For NaHg2 (P6/mmm), the biaxial strain in the (0001) plane is sought at which the Fermi velocity equals 9.64 ×10⁵ m/s within a tolerance of 0.02 ×10⁵ m/s. The calculations are done with PBE in FLEUR. A run may be performed at each of the settings -4.5, -3, -1.5 and 0 %, but at no other setting.

At -4.5 %, the first calculation yields 9.30 ×10⁵ m/s. The first run, at the extreme setting, gave a value that was too low, which leaves only one direction open. The run at -1.5 % comes next and yields 9.52 ×10⁵ m/s.

A linear estimate from the last two results places the target at about +0.1 %. The closest setting available, 0 %, gives 9.65 ×10⁵ m/s. The target is thus met within the tolerance, and the search concludes after three runs.